Which of the crystals that contain tantalum has the wanted shear modulus

Among 10 crystals that contain tantalum, which one reaches a shear modulus of 212.8 GPa, to within 6.0 GPa? Candidates are calculated one by one with PET-OMAD-S in UPET 0.3.1.

Earlier calculations provide the mean nearest-neighbour distance for all candidates, listed here.

<table>
<tr><th>candidate</th><th>structure</th><th>mean nearest-neighbour distance (Å)</th></tr>
<tr><td>TiTa2B6</td><td>R-3m</td><td>1.968</td></tr>
<tr><td>TiTaNbN3</td><td>Amm2</td><td>2.172</td></tr>
<tr><td>TaMo</td><td>Cmmm</td><td>2.742</td></tr>
<tr><td>TiTa4WC6</td><td>P3m1</td><td>2.193</td></tr>
<tr><td>TaAl3</td><td>P4/mmm</td><td>2.803</td></tr>
<tr><td>Ta2CuRu</td><td>I4/mmm</td><td>2.738</td></tr>
<tr><td>TaMo3N4</td><td>P-3m1</td><td>2.155</td></tr>
<tr><td>TiTaAl5Mo</td><td>P4/mmm</td><td>2.728</td></tr>
<tr><td>Ti2TaRu3</td><td>Cmmm</td><td>2.661</td></tr>
<tr><td>TaNb2P3</td><td>P-3m1</td><td>2.494</td></tr>
</table>

Among crystals that contain tantalum, the mean nearest-neighbour distance and the shear modulus have mostly moved in opposite directions in earlier results: where the mean nearest-neighbour distance is larger, the shear modulus is usually lower. The search uses this as a guide.

Starting with TaMo3N4, the shear modulus is 199.6 GPa. Since the value is too low, a smaller mean nearest-neighbour distance is needed. TiTa2B6 has 1.968 Å and gives 214.5 GPa. The search is complete after two runs, since this crystal is the one that was looked for.